This part of the data set records a search for the thickness of a film with (110) faces that brings the band gap of MgZnTe2 (I-42d) to 2.574 eV, to within 0.006 eV, using calculations with r2SCAN+rVV10 in the unnamed plane-wave code. Runs can be carried out at 6.7, 11.1, 15.5 and 20 Å and at no other settings.

Starting at 6.7 Å, the value obtained is 2.283 eV. The search began at one end of the settings, where the result turned out too low. Only one direction was left open after that, and the following run, at 11.1 Å, gave 2.495 eV. That step moved toward the target without reaching it. Going further in the same direction, the run at 20 Å gives 2.572 eV. The result falls within the tolerance around the target 2.574 eV, which ended the search after three runs.